This study searches for the pressure that brings the lattice parameter c of LaAlCu2O4 (C2/m) to 5.7912 Å, to within 0.0060 Å, using SevenNet-l3i5+D3(BJ) calculations in SevenNet. Only the settings 0, 2.5, 5 and 10 GPa were available for the runs.

We start at 2.5 GPa, where the calculation yields 5.8745 Å.

At this point the result is too high. It is known that pressure usually shortens the lattice parameters. This points the search toward 10 GPa, where the value is 5.7875 Å.

This is within the tolerance of the target, so the search ends here.

Interpolation between the calculated runs gives about 9.68 GPa as the setting for exactly 5.7912 Å.